I wanted the strain along [110] under uniaxial stress at which Si5GeN8 (I-4) has a volume per atom of 9.70 Å³, to within 0.01 Å³. To find it, I ran LDA in VASP. The only settings available for runs are -1.5, -0.75, 0, +0.75 and +1.5 %.

The first run, at 0 %, gives 9.73 Å³. The result so far is too high. Since stretching a crystal usually gives it more volume, I moved to −1.5 %, which gives 9.66 Å³. A straight line through the last two runs reaches the target at about −0.64 %. The nearest setting available is −0.75 %, which gives 9.70 Å³. That is close enough to 9.70 Å³, so I ended the search here.